This section determines the biaxial strain in the (001) plane at which the volume per atom of LiHO (P4/nmm) reaches 8.425 Å³, within 0.010 Å³. The question is answered by calculations with PBE+D3(BJ) in VASP. Calculations can be performed only at the following settings: -1, 0, +1 and +2 %.

A first calculation is carried out at +2 % and returns 8.445 Å³.

It is known that stretching a crystal usually gives it more volume. As the value at this stage is too high, the search proceeds to 0 %, which gives 8.327 Å³.

Since the runs at 0 % and +2 % enclose the target, a setting between them, +1 %, is chosen next. It yields 8.394 Å³.

The search ends without a setting that meets the tolerance. The target of 8.425 Å³ falls between the values obtained for +1 % and +2 %, two neighbouring settings, and the nearer result is that of +2 %, namely 8.445 Å³. Interpolating linearly between them gives an estimate of about +1.6 %.